**Tuning the minimum direct gap of GaAs (zinc blende) by varying the biaxial strain in the (001) plane**

For GaAs (zinc blende), the biaxial strain in the (001) plane was varied to bring the minimum direct gap to 1.87 eV, within 0.02 eV. Each run was a PBEsol0 calculation in PySCF. For the geometry, structures that had previously been relaxed with PBEsol were used. For this question, the available settings were -3, -1.5, 0 and +1.5 %, and each run used one of these values.

I started at 0 %, which gave 1.73 eV. The value was below the target. Since one run could not show the direction, a second run was made at +1.5 %, which gave 1.47 eV. A straight line through the last two runs reached the target at about −0.8 %. The nearest available setting was −1.5 %, which gave 1.81 eV. The change went the right way but fell short of the target, so I went further, to −3 %. It gave 1.87 eV. Since this lay within the tolerance, no further runs were needed, and four runs had been made in total.